We determine the pressure for which the lattice parameter c of HfO2 (P4_2/nmc) comes to 5.102 Å, within 0.006 Å, by a sequence of calculations with PBEsol in Quantum ESPRESSO. At settings other than 0, 4, 8 and 12 GPa, no runs could be done.

A first run is made at 0 GPa. It gives 5.144 Å. It is known that pressure usually shortens the lattice parameters. With the current value too high, the search therefore moves to 4 GPa, where the result is 5.098 Å. With this value the tolerance is met, and the search is complete.